Finding the biaxial strain in the (001) plane that gives AlIn3Cu4O8 (C2/m) a chosen band gap

We want to find the biaxial strain in the (001) plane at which the band gap of AlIn3Cu4O8 (C2/m) comes to 0.573 eV, to within 0.006 eV, and use vdW-DF-cx calculations in SIESTA for this purpose. Before these calculations, the structures were relaxed with a different method, PBEsol. We cannot choose the setting freely, because runs are possible only at -1.5, -0.75, 0, +0.75 and +1.5 %.

A first calculation at 0 % yields 0.540 eV. We are below the target, and with only one run the way forward is not clear. At +0.75 % the value is 0.501 eV. A straight line through the last two runs reaches the target at about -0.63 %. The nearest setting available is -0.75 %, which gives 0.562 eV. That step was not large enough, although the direction was correct. At -1.5 %, further along, the result is 0.577 eV. The result therefore meets the target of 0.573 eV within the tolerance, and we end the search. By interpolation between the runs, exactly 0.573 eV corresponds to about -1.300 %.